For Zn2TeSe (P3m1), we search for the pressure that yields a minimum direct gap of 0.625 eV, allowing a deviation of 0.010 eV. Each trial is a calculation with PBEsol in VASP 6.6.1. A run is possible at each of 0, 2, 4, 6 and 8 GPa, and these are the only settings we can use.

The search opens with a run at 2 GPa, and the result is 0.529 eV. So far the value is below the target. To learn which way to go, we make a second run at 0 GPa, and it returns 0.468 eV.

From the last two points, a straight line hits the target at about 5.1 GPa. Running at 6 GPa, as close as the settings allow, yields 0.625 eV. That is within the tolerance around the target of 0.625 eV, which brings the search to an end.